Matching a set transverse speed of sound among crystals that contain phosphorus

This search covers 12 crystals that contain phosphorus. It seeks a transverse speed of sound of 2.764 km/s (tolerance 0.080 km/s) and calculates it with PET-MAD-S 1.6+D3(BJ) in UPET for one candidate at a time. The candidates and their known mean atomic masses:

| candidate | structure | mean atomic mass (u) |
|---|---|---|
| AlGa3In3P7 | R3m | 56.96 |
| RuAsP | Pmn2_1 | 68.99 |
| Cu2AgPSe4 | I-42m | 72.73 |
| GaP | wurtzite | 50.35 |
| GaInP2 | P-4m2 | 61.62 |
| TaNbP2 | P1 | 83.95 |
| Al5As3P2 | Imm2 | 42.16 |
| Al4GaAsP4 | R3m | 37.65 |
| Al2BAsP2 | I-4m2 | 33.61 |
| Al2In2SbP3 | Amm2 | 62.29 |
| Ga3In3Sb2P4 | Cm | 76.75 |
| In5As3P2 | R3m | 86.08 |

The choice is guided by earlier results for crystals that contain phosphorus: where the mean atomic mass is higher, the transverse speed of sound is mostly lower.

For Cu2AgPSe4, the first candidate, the result is 1.853 km/s. To bring the value up, GaP follows, whose mean atomic mass of 50.35 u is lower. Result: 3.491 km/s. The last two results, on a straight line, call for a mean atomic mass near 60.28 u. GaInP2 comes closest with 61.62 u and gives 2.946 km/s. On a straight line through the last two points, the target lies near a mean atomic mass of 65.38 u. Al2In2SbP3 (62.29 u) is nearest and yields 2.757 km/s. This is the crystal that was sought, and the search ends.